Using VASP 6.6.1 at the PBE level, we search for the share of Zn replaced by Mg at which the formation energy of Zn4TeS3 (Amm2) equals −1.16 eV/atom within 0.02 eV/atom. In the present work, only the settings 0, 25, 50, 75 and 100 % were accessible to calculation.

We begin at 50 %, which gives −0.94 eV/atom. Because the value is too high and one run alone does not reveal which way to proceed, a second calculation at 25 % is carried out. It returns −0.84 eV/atom. The direction proved wrong. A run at 75 %, on the opposite side, gives −1.12 eV/atom. The last step went in the right direction but not far enough, so the next run is made further on, at 100 %. It gives −1.23 eV/atom. The target of −1.16 eV/atom lies between the results for 75 % and 100 %, which are neighbouring settings, but neither result falls within the tolerance. The closer of the two is 75 %, at −1.12 eV/atom. Linear interpolation between them reaches the target at approximately 84 %.